# The share of Sn replaced by Pt required for a target lattice parameter a in SnS2 (CdI2 type)

We sought the share of Sn replaced by Pt at which the lattice parameter a of SnS2 (CdI2 type) reaches 3.57 Å within 0.01 Å, using r2SCAN+D3(BJ) calculations in the unnamed plane-wave code. Calculations are available only at the following settings: 0, 25, 50, 75 and 100 %.

At 50 %, the calculation gives 3.60 Å. The result is too high. Because one run does not reveal the trend, a further calculation at 100 % was carried out, giving 3.55 Å. A linear estimate from the last two results places the target near 80 %. At the closest available setting, 75 %, we obtain 3.57 Å. The tolerance is thus satisfied, and the search terminates after three runs.